Which of 10 crystals with the half-Heusler structure has a bulk modulus of 170.9 GPa, within 3.0 GPa? We calculated the bulk modulus with SevenNet-l3i5 in SevenNet, one candidate at a time.

We list below the mean nearest-neighbour distance of each candidate. The values come from earlier calculations.

| candidate | mean nearest-neighbour distance (Å) |
|---|---|
| ThNiSn | 2.8451 |
| BaMgGe | 3.1825 |
| ThPtSn | 2.9542 |
| TiNiGe | 2.4359 |
| NbFeSb | 2.5847 |
| TaFeSb | 2.5793 |
| AlCoRu | 2.4692 |
| VFeSb | 2.5060 |
| NbCoSi | 2.4529 |
| HfPtSi | 2.6409 |

For crystals with the half-Heusler structure, earlier results show that the bulk modulus is mostly lower where the mean nearest-neighbour distance is larger. The search made use of this.

The first candidate is NbCoSi. Its bulk modulus is 180.7 GPa.

To lower the result, we chose AlCoRu, whose mean nearest-neighbour distance is larger (2.4692 Å). This gives 174.6 GPa.

The result exceeds the target. VFeSb, with its larger mean nearest-neighbour distance of 2.5060 Å, gives 207.5 GPa.

With VFeSb, the value moved away from the target. The mean nearest-neighbour distance is therefore not all that matters, and we continued the search. To lower the result, we chose HfPtSi, whose mean nearest-neighbour distance is larger (2.6409 Å). This gives 148.0 GPa.

A straight line through the last two results puts the target at a mean nearest-neighbour distance of about 2.5890 Å. Of the remaining candidates, NbFeSb comes nearest (2.5847 Å). It gives 173.1 GPa.

It is therefore the crystal we were looking for. The search took five runs.